At which biaxial strain in its plane does the mean nearest-neighbour distance of ZrTe2 (single layer) reach 2.9333 Å, within 0.0020 Å? Calculations with PBE in Quantum ESPRESSO answer this. The data set covers 0, +1.5, +3 and +6 % and no other settings.

First run: at +1.5 %, 2.9259 Å. The current value is too low. The next setting is +3 %, because stretching a crystal usually moves its atoms apart. The result is 2.9375 Å. No setting meets the target. +1.5 % and +3 % are neighbours, and the target of 2.9333 Å lies between their results. Neither result is within the tolerance. The closest is +3 %, with 2.9375 Å. A straight line between the two results reaches 2.9333 Å at about +2.5 %.